Biaxial strain in the (0001) plane as a means of setting the volume per atom of AlGa5N6 (P3m1)

Using VASP and PBEsol, a series of runs was performed on AlGa5N6 (P3m1) to locate the biaxial strain in the (0001) plane at which its volume per atom equals 11.61 Å³ within 0.02 Å³. Calculations are available only at 0, +0.8, +1.6 and +2.4 %.

Starting at 0 %, the calculation returns 11.21 Å³. The result up to this point is too low. Given that stretching a crystal usually gives it more volume, the setting +0.8 % is taken next, and it gives 11.35 Å³. The last two runs, joined by a straight line, point to approximately +2.29 %. At +2.4 %, the closest available setting, the value is 11.62 Å³. This agrees with the target of 11.61 Å³ within the tolerance, and the search ends after three runs.